Using r2SCAN+rVV10 in VASP, I compute the minimum direct gap of one candidate after another among 10 crystals of three elements until one is at 0.457 eV to within 0.100 eV. I used structures relaxed beforehand with r2SCAN. The mean atomic mass is already known for every candidate and is listed below.

```
candidate           mean atomic mass (u)
MgTiS3 (Cm)                        33.67
Na5Sr2Bi3 (I4/mmm)                 91.71
Si3Ge3N8 (P-6)                     29.59
Ca3SeS2 (P-6m2)                    43.89
TiFe2Sn (Heusler)                  69.57
ScInN2 (P3m1)                      46.95
VAg3O4 (C2/c)                      54.82
Sc2InN3 (P-3m1)                    41.13
MgSnO3 (R-3)                       38.20
MgSiN2 (R-3m)                      20.10
```

Among crystals of three elements, a higher mean atomic mass has mostly gone with a smaller minimum direct gap in earlier results, so I let that guide the choice.

Candidate 1 is MgSnO3. Result: 3.642 eV. That is too high, so next is a crystal with a higher mean atomic mass: TiFe2Sn, at 69.57 u. It gives 0.400 eV. Good enough: this crystal meets the target, and it took two runs.